It is to be found which of 14 crystals that contain gallium reaches a band gap of 0.39 eV to within 0.09 eV. For this, revPBE calculations in GPAW are run on one candidate at a time. Relaxation of the crystal structures was carried out earlier with PBE. The following table gives the mean atomic mass, already known, for each candidate.

| candidate | structure | mean atomic mass (u) |
|---|---|---|
| GaInAsN | P3m1 | 68.37 |
| YAl2GaN4 | P3m1 | 33.58 |
| Ga2Tl2Te3Se | Fmm2 | 126.25 |
| AlGa3In2Sb6 | Cm | 99.70 |
| AlGa2InSb4 | P-4m2 | 96.04 |
| ScGaIn2O6 | R3 | 44.03 |
| GaIn5Sb6 | Pm | 114.53 |
| GaInO3 | R3c | 46.51 |
| AlGa3O6 | R3 | 33.21 |
| GaInAsP | R3m | 72.61 |
| Ga2AsP | P-4m2 | 61.34 |
| VGaGeC | R3m | 51.33 |
| Ga3Fe | P4_2/mnm | 66.25 |
| Al2GaInCu4O8 | P2/m | 38.79 |

In choosing candidates, use is made of earlier results for crystals that contain gallium, in which a smaller band gap was mostly found where the mean atomic mass was higher. A first calculation was made for GaInAsP, giving 0.26 eV. To bring the result up, a candidate with a lower mean atomic mass is needed. The next calculation is for GaInAsN, with a mean atomic mass of 68.37 u, and gives 0.00 eV. The result for GaInAsN moved away from the target, against the rule of thumb, so the mean atomic mass is evidently not all that counts. The search was continued. Since the result was too low, Ga2AsP was chosen next for its lower mean atomic mass of 61.34 u. A value of 0.95 eV was obtained. From a straight line through the last two points, the target is expected at a mean atomic mass of about 65.48 u. The run was made for Ga3Fe, whose mean atomic mass of 66.25 u is closest, giving 0.45 eV. The target of 0.39 eV is met by this crystal, so the search is ended here.